# Density of ScZnAlO4 (R3m) as a function of biaxial strain in the (0001) plane

MACE-MPA-0 calculations in MACE locate the biaxial strain in the (0001) plane that gives ScZnAlO4 (R3m) a density of 4.381 g/cm³, within 0.010 g/cm³. The setup permits calculations at -2, -1, 0, +1 and +2 % and at no other settings.

A first calculation at 0 % returns 4.285 g/cm³. The current result is too low, and stretching a crystal usually lowers its density. The search therefore tries −1 % next and obtains 4.335 g/cm³. The linear estimate from the last two runs puts the target near −1.9 %. We run the closest setting, −2 %, and get 4.386 g/cm³. This lies within the tolerance around the target of 4.381 g/cm³, so the search stops after three runs.